Which of 11 crystals of four elements comes to a maximum zone-centre phonon frequency without LO shift of 301.39 cm⁻¹, within 20.00 cm⁻¹, was determined through successive SevenNet-l3i5 calculations in SevenNet 0.13.0, one candidate per run. Values of the volume per atom from earlier calculations are available for all candidates and are given in the table.

| candidate | structure | volume per atom (Å³) |
|---|---|---|
| AlGaSb2N4 | Pm | 14.99 |
| Zn2Hg3Se2S3 | R3m | 25.67 |
| CdCu2GeTe4 | Ama2 | 29.46 |
| SrTiGaIr | F-43m | 17.76 |
| Ba2NbFeO6 | P4/mmm | 14.01 |
| Al2CuHgO4 | P-6m2 | 11.62 |
| TiVMn2B2 | Fmm2 | 9.91 |
| Sc3Ti2N3O4 | Immm | 11.32 |
| TaAlPb2O6 | Pmm2 | 12.59 |
| Al6CoCu2Ag | P3m1 | 15.40 |
| VCo2MoSi2 | P-4m2 | 13.82 |

For crystals of four elements, earlier calculations indicate that the maximum zone-centre phonon frequency without LO shift is mostly lower where the volume per atom is larger. The search made use of this.

The initial candidate, AlGaSb2N4, has a calculated maximum zone-centre phonon frequency without LO shift of 720.32 cm⁻¹. As the value is above the target, Zn2Hg3Se2S3 is chosen next for its larger volume per atom of 25.67 Å³, and it gives 293.88 cm⁻¹. Its result meets the target of 301.39 cm⁻¹ within the tolerance, which identifies it as the crystal sought.